Which of the 14 crystals of four elements has a maximum zone-centre phonon frequency without LO shift of 713.2 cm⁻¹, within 20.0 cm⁻¹? To answer this, candidates were calculated one after another with PET-MAD-S 1.6 in UPET 0.3.1. The table below gives the volume per atom of every candidate as known from previous calculations.

```
candidate      structure  volume per atom (Å³)
InB2Sb2As          I-4m2                21.974
Na2Mg2CS            P4mm                18.235
YAlGa2N4             R3m                10.357
Ba3Mg2Zr3Sb10       Amm2                28.116
AlGaIn4P6           P3m1                23.902
TaNbP2O10             Pm                12.250
MgGeSn2N4            I-4                14.205
AuHgPbAs2             Cm                24.765
Si5Ge5Sn2C2          R3m                19.817
GaBAsP              Pmm2                16.709
GaCuSeS              P-4                20.192
Zr4Al2CN           P-3m1                16.886
Ga2In2As3F3           R3                22.211
YSc2InN4          I4/mmm                12.581
```

The selection relied on a trend seen in earlier results for crystals of four elements, in which a larger volume per atom usually accompanies a lower maximum zone-centre phonon frequency without LO shift.

Na2Mg2CS was calculated first, with a maximum zone-centre phonon frequency without LO shift of 522.9 cm⁻¹. With the result below the target, the search moved to MgGeSn2N4, whose volume per atom is smaller at 14.205 Å³, and obtained 682.3 cm⁻¹. Fitting a straight line to the last two results suggests a volume per atom of roughly 13.424 Å³. YSc2InN4, at 12.581 Å³, is the closest of the candidates left and gave 530.4 cm⁻¹. The result for YSc2InN4 moved away from the target, contrary to the rule of thumb, which indicates that the volume per atom is not the only factor. The search was nevertheless continued. To raise the value, a candidate with a smaller volume per atom was selected. YAlGa2N4, with 10.357 Å³, gave 720.5 cm⁻¹. This crystal thus satisfies the target of 713.2 cm⁻¹ and concludes the search.